### On the pressure at which CF4 (C2/c) attains a set energy of the first bright exciton

Target: an energy of the first bright exciton of 9.6 eV for CF4 (C2/c), within 0.1 eV, reached by adjusting the pressure. Each run is an HSE06+BSE calculation in VASP. Relaxation of the structures was done earlier, with HSE06+D3, a different method. Runs can be performed at the following settings only: 0, 2, 4, 6 and 8 GPa.

A first run at 2 GPa gives 9.9 eV. This is too high. With one run, the direction is not yet known, so a second run is made at 4 GPa, giving 10.1 eV. A linear estimate from the last two runs puts the target near −1.0 GPa. The closest setting available is 0 GPa, which gives 9.6 eV. The target of 9.6 eV is met within the tolerance. The search is complete after three runs.

For reference, the runs are tabulated below in the order in which they were made.

| pressure (GPa) | first bright exciton (eV) |
|---|---|
| 2 | 9.9 |
| 4 | 10.1 |
| 0 | 9.6 |